Which of 9 crystals of three elements has a density of 6.18 g/cm³, within 0.10 g/cm³? The density is calculated for one candidate at a time, with PBE in Quantum ESPRESSO 7.5. The table lists the candidates with their known mean atomic mass.

```
candidate  structure  mean atomic mass (u)
SrZrO3          Amm2                  45.4
Ga3BP4         P-43m                  43.0
VInO4           P2/c                  38.3
ZnPbSe2       I4/mcm                 107.6
VMn3O8          Pmmm                  28.6
NbAl10W         P312                  45.5
MoTe2O9         Cmmm                  41.3
ZrTiGe2       P4/mmm                  71.1
FeSbAs        Pmn2_1                  84.2
```

Among crystals of three elements, a higher mean atomic mass mostly goes with a higher density, according to earlier results. The search made use of this. First, VMn3O8 is tried. It gives a density of 4.97 g/cm³. This is too low. A crystal with a higher mean atomic mass is next. This is NbAl10W, with a mean atomic mass of 45.5 u. It gives 4.76 g/cm³. The result for NbAl10W goes against the rule of thumb. It lies further from the target. Factors other than the mean atomic mass matter as well. The search goes on. Since the result was below the target, we moved to a higher mean atomic mass and took ZrTiGe2 (71.1 u), which gave 6.15 g/cm³. This crystal is the one sought. The search needed three runs in total.